**Setting the film height of MoS2 (single layer) with the biaxial strain in its plane: a worked example**

We want the film height of MoS2 (single layer) to equal 3.035 Å, within 0.004 Å. The setting we vary is the biaxial strain in its plane. Each run is a PBEsol calculation in VASP. Only the following settings can be chosen for a run: 0, +1, +2 and +4 %.

Our starting point is 0 %. There the calculation gives 3.118 Å.

The first run sat at one end of the range of settings, and its result came out too high. That leaves settings on one side only. The next run, at +1 %, gives 3.096 Å.

From the last two runs, a linear estimate gives about +3.8 %. The nearest available setting is +4 %. It yields 3.036 Å.

This result is within the tolerance. No more runs are needed.

Here are all the runs from this text, one per row, in the order they were made.

| strain (%) | height (Å) |
|---|---|
| 0 | 3.118 |
| 1 | 3.096 |
| 4 | 3.036 |